Among 8 films that contain barium, a crystal is sought whose electron affinity is 3.08 eV ± 0.06 eV. Candidates are calculated one by one with PBE in SIESTA. Crystal structures were relaxed beforehand with r2SCAN.

The band gap of each candidate is known from earlier calculations and is listed below.

| candidate | crystal structure | film | band gap (eV) |
|---|---|---|---|
| BaSe2(010) | C2/c | 9.6 Å | 0.89 |
| Ba2PCl(11-20) | R-3m | 4.6 Å | 1.96 |
| BaSnS2(010) | P2_1/c | 12.5 Å | 1.98 |
| BaZrO3(100) | I4/mcm | 9.0 Å | 3.61 |
| BaCd2P2(11-20) | P-3m1 | 8.9 Å | 0.90 |
| BaTeS2(100) | P-42_1m | 3.6 Å | 0.93 |
| Ba2TaBiO6(010) | C2/m | 9.1 Å | 0.96 |
| Ba2YNbO6(110) | Fm-3m | 6.0 Å | 2.64 |

Among films that contain barium, a larger band gap has in earlier results mostly gone with a smaller electron affinity. The choice of candidates follows this rule.

BaTeS2(100) is calculated first. Its electron affinity is 3.25 eV. Too high. Next: Ba2TaBiO6(010), with a larger band gap (0.96 eV). Result: 3.10 eV. This is the crystal sought. The search is complete after two runs.